# Finding the biaxial strain in the (111) plane at which MnIrSb (half-Heusler) reaches a given mean nearest-neighbour distance

Using MACE and MACE-MPA-0, we sought the biaxial strain in the (111) plane at which the mean nearest-neighbour distance of MnIrSb (half-Heusler) comes to 2.6284 Å, with a tolerance of 0.0010 Å. The possible settings are 0, +0.75, +1.5 and +2.25 %, and no others.

First result: 2.6463 Å, at 0 %. Since the first run was already at an end of the range and came out too high, all remaining settings lie on one side. +0.75 % is next and gives 2.6389 Å.

A linear estimate from the last two runs puts the target at about +1.81 %, so we run the closest setting, +1.5 %, and get 2.6319 Å. Continuing in the same direction to +2.25 % gives 2.6253 Å, since the last step was not enough. Neither +1.5 % nor +2.25 %, which are neighbours among the available settings, gives a result within tolerance, although 2.6284 Å lies between the two. The nearest result is 2.6253 Å, from +2.25 %. Interpolating linearly gives about +1.90 %.